This section determines the biaxial strain in the (010) plane for which Al8Cu3Ru (C222) attains a volume per atom of 15.819 Å³, to within 0.030 Å³, using MACE-MPA-0 calculations in MACE. For this question, the available settings are 0, +1.2, +2.4 and +3.6 %. Runs at any setting in between cannot be made.

As a starting point, a run at 0 % yields 15.135 Å³.
So far the value is too low. Since stretching a crystal usually gives it more volume, the next setting should lie on the side that corrects this, and +2.4 % was chosen. It gave 15.581 Å³.
A straight line through the last two results reaches the target at about +3.7 %. The nearest available setting is +3.6 %, which gives 15.805 Å³.
The value now agrees with the target of 15.819 Å³ within the tolerance, and the search is complete after three runs.

Each of the runs mentioned above is listed in the table that follows, in the order of calculation.

| strain (%) | volume per atom (Å³) |
|---|---|
| 0 | 15.135 |
| 2.4 | 15.581 |
| 3.6 | 15.805 |